## Electron affinity of MgZnSeS (P3m1) as a function of thickness of a film with (11-20) faces

We look for the thickness of a film with (11-20) faces that brings the electron affinity of MgZnSeS (P3m1) to 3.11 eV. A deviation of 0.01 eV is allowed. The method is HSE06@PBE, in GPAW. Relaxation of the structures was done earlier, with PBE. We can run the calculation at 4.1, 6.1, 8.1 and 10.1 Å only.

Start at 10.1 Å. The result is 3.29 eV. Run one used an end setting and came out too high. That leaves settings on one side only. Next is 6.1 Å, which gives 3.11 eV. This is within the tolerance. The search ends.